The goal is to find which of 12 crystals of space group Pmmm that contain sulfur has a mean nearest-neighbour distance of 2.5752 Å, within 0.0300 Å. The mean nearest-neighbour distance is calculated with PBE in VASP, one candidate at a time. The table below shows the known mean atomic mass of each candidate.

```
candidate	mean atomic mass (u)
Cu3CS	46.9
TaNbVMoS8	56.4
Sr2Zr2S3O3	50.2
CaMgSO	28.1
NiS3	38.7
Sn4Se3S	93.0
Ti2NbVS8	41.3
Cd2Sn2TeS3	85.8
CdZnS2	60.5
HfSi2SnS8	50.8
CaPdSO	48.6
Pb4Se3S	137.2
```

We use a trend to guide the search. For crystals of space group Pmmm that contain sulfur, earlier results link a higher mean atomic mass to a larger mean nearest-neighbour distance in most cases.

I started with Cd2Sn2TeS3. The calculation gives 2.8510 Å. This is too high. The next choice is TaNbVMoS8, which has a lower mean atomic mass of 56.4 u. Its result is 2.3912 Å. A linear estimate from the last two results gives a mean atomic mass of about 68.2 u. The closest remaining candidate is CdZnS2, at 60.5 u. Its result is 2.5942 Å. This crystal meets the target. No further candidates need to be checked.